### Finding a crystal with a given Debye temperature among crystals of space group P4/mmm that contain carbon

Suppose we want a crystal with a Debye temperature of 799.42 K, give or take 10.00 K, among 10 crystals of space group P4/mmm that contain carbon. We calculate the Debye temperature of the candidates one by one with PET-MAD-S 1.6, using UPET. To guide the search, we can use the mean atomic mass of each candidate, which is already known and given in the table.

```
candidate  mean atomic mass (u)
HfTiCN                    63.09
TaMoC2                    75.23
VMoC2                     42.73
NbVC2                     41.97
HfMoC2                    74.62
ZrHfC2                    73.43
TiVC2                     30.71
HfTaC2                    95.87
TiNbC2                    41.20
TaNbCN                    74.97
```

Earlier results for crystals of space group P4/mmm that contain carbon show that those with a higher mean atomic mass mostly have a lower Debye temperature. We used this to guide our choice of candidates.

First we calculate NbVC2, which gives 722.22 K.

The result is below the target. Following the rule of thumb, we turn to a lower mean atomic mass and try TiVC2 (30.71 u), which gives 870.30 K.

If the result changes linearly with the mean atomic mass through the last two points, the target lies at about 36.10 u. We therefore take TiNbC2, whose mean atomic mass of 41.20 u is the closest left, and get 792.57 K.

With this result the crystal meets the requirement, and the search stops.